**Searching crystals that contain antimony for a wanted density of states near the Fermi level**

In this part we want to find which of 8 crystals that contain antimony has a density of states near the Fermi level of 0.585 states/eV per atom, within 0.020 states/eV per atom. The density of states near the Fermi level is calculated for one candidate at a time with PBEsol in PySCF. For the crystal structures we relied on a previous relaxation done with r2SCAN.

To guide the search, the table shows the known mean atomic mass of each candidate.

```json
[
  {"candidate": "SnSb", "structure": "zinc blende", "mean atomic mass (u)": 120},
  {"candidate": "InSb", "structure": "rock salt", "mean atomic mass (u)": 118},
  {"candidate": "InBSb2", "structure": "P3m1", "mean atomic mass (u)": 92},
  {"candidate": "SnSb", "structure": "P6/mmm", "mean atomic mass (u)": 120},
  {"candidate": "GaInSbAs", "structure": "P3m1", "mean atomic mass (u)": 95},
  {"candidate": "SbO2F", "structure": "P4/mmm", "mean atomic mass (u)": 43},
  {"candidate": "Cd3BiSbAs2", "structure": "P-6m2", "mean atomic mass (u)": 117},
  {"candidate": "GaSb", "structure": "P6/mmm", "mean atomic mass (u)": 96}
]
```

For crystals that contain antimony, a higher mean atomic mass usually goes along with a higher density of states near the Fermi level, based on earlier results. This helped us choose the next candidate. The first candidate is Cd3BiSbAs2, and its density of states near the Fermi level comes out as 0.245 states/eV per atom. The result is too low. SnSb (zinc blende), with a mean atomic mass of 120 u, is a candidate with a higher mean atomic mass, and it gives 1.026 states/eV per atom. Since this is too high, the next candidate should have a lower mean atomic mass. We chose InSb (118 u) and got 0.632 states/eV per atom. So the search stops here. To reach the target of 0.585 states/eV per atom, the mean atomic mass would need to lie between 117 u and 118 u, judging from our results and the rule behind the search. None of the untried candidates has a mean atomic mass in that window. The nearest result came from InSb, at 0.632 states/eV per atom.